# Search over biaxial strain in the (0001) plane for a chosen mean nearest-neighbour distance of Si3Ge (P3m1)

The question for this entry: at which biaxial strain in the (0001) plane does the mean nearest-neighbour distance of Si3Ge (P3m1) reach 2.377 Å, within 0.002 Å? We answer it with PBE calculations in GPAW. Only -3, -2, -1 and 0 % are available as settings for a run.

We start at −3 % and get 2.348 Å. The current result is too low. It helps to recall that stretching a crystal usually moves its atoms apart. Following that, we moved to −2 %, with a result of 2.363 Å.

A straight line through the last two runs reaches the target at about −1.1 %. The nearest setting we can use is −1 %, and it gives 2.376 Å. The result lies within the tolerance, and we stop the search at this point.